At which biaxial strain in the (001) plane does the band gap of Ca3PbF8 (Cmmm) reach 5.160 eV, within 0.020 eV? Calculations with PBEsol in SIESTA 5.4.2 are used to find it. The available settings are -3, -1.5, 0, +1.5 and +3 %, and runs at any other setting are not possible.

The search begins at -1.5 %, which gives 5.107 eV. Since one run cannot show the direction, and the value is below the target, the next run is at -3 %. It yields 5.167 eV.

This matches the target within tolerance. Two runs in total. Exactly 5.160 eV corresponds to roughly -2.83 %, interpolated between the runs.